Finding the biaxial strain in the (0001) plane that sets the in-plane stress of PtS2 (CdI2 type)

For PtS2 (CdI2 type), we search for the biaxial strain in the (0001) plane that gives an in-plane stress of 2.2 GPa within 0.4 GPa. The runs use LDA in GPAW. Calculations are available only at -1.6, -0.8, +0.8 and +1.6 %.

We start at −0.8 %. This gives −2.2 GPa. The current result is too low. It is known that more stretching needs more tensile stress. The search therefore moves to +1.6 %, which gives 4.3 GPa.

Drawing a straight line through the last two results points to about +0.82 %. At the nearest setting, +0.8 %, the result is 2.2 GPa. The tolerance is met, and the search ends here.